Finding the strain along [010] under uniaxial stress that gives Ti3TaSi8 (Cm) a chosen volume per atom

For Ti3TaSi8 (Cm), the question is which strain along [010] under uniaxial stress brings the volume per atom to 14.163 Å³ within 0.010 Å³. Calculations with PBEsol in the unnamed plane-wave code were used to find out. In practice, runs were possible at the following settings and no others: 0, +1.2, +2.4 and +3.6 %.

Starting at 0 % gives a value of 14.081 Å³.
It is known that stretching a crystal usually gives it more volume. As the result up to this point was too low, this pointed towards +2.4 %, which gave 14.234 Å³.
A straight line through the last two runs reaches the target at about +1.3 %. The nearest available setting is +1.2 %, which gives 14.159 Å³.
The result is within the tolerance of the target, so the search finished after three runs.